Goal: find the biaxial strain in the (0001) plane that gives Al2O3 (R-3c) a minimum direct gap of 6.62 eV, to within 0.02 eV. Method: LDA in SIESTA. The available settings are -0.5, 0, +0.5 and +1 %. No other values can be run.

We start at +0.5 %. The result is 6.34 eV. The value is too low. We do not yet know the direction, so we try 0 %. This gives 6.50 eV. The last two runs define a straight line. It meets the target at roughly −0.38 %. At −0.5 %, the nearest setting, we get 6.63 eV. This meets the target of 6.62 eV. The search took three runs.